**Search over thickness of a film with (11-20) faces for a set surface energy in YH2Cl (P6/mmm)**

For YH2Cl (P6/mmm), the thickness of a film with (11-20) faces is varied until the surface energy comes within 0.002 J/m² of 0.565 J/m². All runs use r2SCAN in GPAW. The settings that can be computed are 3.8, 7.6, 11.4 and 15.2 Å.

The first run, at 7.6 Å, gives 0.535 J/m².

The result is too low. With only one point, the direction is unknown. A second run at 11.4 Å gives 0.558 J/m².

Still short of the target, though the last step helped. The search goes on to 15.2 Å. There the value is 0.564 J/m².

15.2 Å gives 0.564 J/m², which matches 0.565 J/m² within the tolerance. The search used three runs.

The following table collects the runs discussed above, from first to last.

| thickness (Å) | surface energy (J/m²) |
|---|---|
| 7.6 | 0.535 |
| 11.4 | 0.558 |
| 15.2 | 0.564 |